**Finding the biaxial strain in the (001) plane that gives LaAlO3 (cubic perovskite) a target minimum direct gap**

We search for the biaxial strain in the (001) plane that sets the minimum direct gap of LaAlO3 (cubic perovskite) to 3.306 eV within 0.020 eV. Each run uses PBEsol in VASP 6.6.1. Calculations are available only at -2.25, -1.5, -0.75 and 0 %.

At 0 %, the first calculation yields 3.525 eV.

Starting from the end of the range gives a value that exceeds the target. All remaining settings lie on one side. The next choice is -1.5 %, giving 3.319 eV.

This is within the tolerance, so no further run is needed.